## Screening crystals that contain tellurium by effective hole mass

Goal: an effective hole mass of 0.17 mₑ, within 0.02 mₑ, among 10 crystals that contain tellurium. Method: r2SCAN in the unnamed code, applied to one candidate after another. Previous calculations already give one property for each candidate. That property is the band gap. The table shows it.

```
candidate,band gap (eV)
ZnTe (P6_3mc),1.793
In2TeS2 (I4_1md),1.989
ZnTe2O5 (Pbcn),2.717
Cd3HgTe2SeS (Cm),0.541
MnCd3Te4 (P-43m),1.129
Al6Ag2As3PTe4 (Fmm2),1.086
Mg2ZnCd2Te5 (R3m),1.566
Zn3Te2S (P3m1),0.862
Li2ZnGeTe2Se2 (P1),1.702
MgGa2TeSe3 (P1),2.194
```

Earlier results for crystals that contain tellurium show a trend. Those with a larger band gap mostly have a larger effective hole mass. We use this to guide the choice.

The first candidate is MgGa2TeSe3. Its effective hole mass comes out as 0.44 mₑ.

Too high. The next choice is In2TeS2, whose band gap is smaller, at 1.989 eV. Its result is 2.21 mₑ.

This goes against the rule of thumb: In2TeS2 lies further from the target. The band gap alone does not decide the outcome. We go on. We are above the target. We pick a crystal with a smaller band gap. That is Zn3Te2S, with 0.862 eV, and it gives 0.25 mₑ.

We are above the target. We pick a crystal with a smaller band gap. That is Cd3HgTe2SeS, with 0.541 eV, and it gives 0.17 mₑ.

The target was 0.17 mₑ. This crystal meets it, so the search stops here.